Sought is the biaxial strain in the (001) plane at which SiPb2Se4 (P2_1/c) has a density of 6.376 g/cm³, within 0.010 g/cm³. Calculations with PET-OMAD-S in UPET are used. Calculations can be carried out only at -1.5, -0.75, 0, +0.75 and +1.5 %.

The first run, at 0 %, gives 6.484 g/cm³. It is known that stretching a crystal usually lowers its density. With the current value too high, +1.5 % was therefore chosen next, and 6.370 g/cm³ was obtained. This is within the tolerance, and the search ends. Interpolation between the runs places exactly 6.376 g/cm³ at about +1.421 %.